Here the aim is to adjust the biaxial strain in the (11-20) plane until the volume per atom of Ti3NbCo8 (R3m) comes within 0.030 Å³ of 12.953 Å³. Each run is a calculation with MACE-MPA-0 in MACE. It should be kept in mind that runs are possible at -1.5, 0, +1.5 and +3 % and at no other settings.

We begin at 0 % and obtain 12.576 Å³. Our result is too low, and we use what is known to decide the next step. As stretching a crystal usually gives it more volume, the appropriate setting is +1.5 %. With it we obtain 12.766 Å³. A linear estimate from the last two runs places the target near +3.0 %. The closest setting we can use is +3 %, and there the result is 12.962 Å³. With this result the target is met within the tolerance. In total the search required three runs.